# Searching films that contain oxygen for a chosen electron affinity

Here we look for a crystal with an electron affinity of 6.0 eV, within 0.2 eV, among 10 films that contain oxygen. One candidate at a time is calculated with PBE using CP2K. The structures used here were relaxed beforehand with a different method, PBEsol. Earlier calculations give the band gap of each candidate, listed in the table below.

| candidate | crystal structure | film | band gap (eV) |
|---|---|---|---|
| ScTaO4(100) | Cmmm | 10.0 Å | 0.2 |
| TaAlO4(001) | C2/m | 6.2 Å | 4.4 |
| LaYO3(010) | C2/m | 3.8 Å | 2.8 |
| MgSiO3(100) | Pnma | 4.9 Å | 3.3 |
| BaSrTiO4(100) | I4mm | 9.8 Å | 1.7 |
| ZrGeO4(010) | Cmmm | 13.4 Å | 1.1 |
| MoPbO4(001) | I4_1/a | 12.0 Å | 2.5 |
| CdSnO3(001) | Pnma | 8.2 Å | 0.7 |
| ZrHfO4(110) | I4_1/a | 3.6 Å | 3.7 |
| Zr5Si5S4O16(001) | – | 13 Å, S at the surface | 1.4 |

Since earlier results for films that contain oxygen show that a larger band gap mostly comes with a smaller electron affinity, the band gap gives us a hint about where to look.

We begin with LaYO3(010). Its calculated electron affinity is 1.4 eV. Because the result is too low, we choose ScTaO4(100), whose band gap of 0.2 eV is smaller. Its result is 6.1 eV. This crystal matches the target, which ends the search after two runs.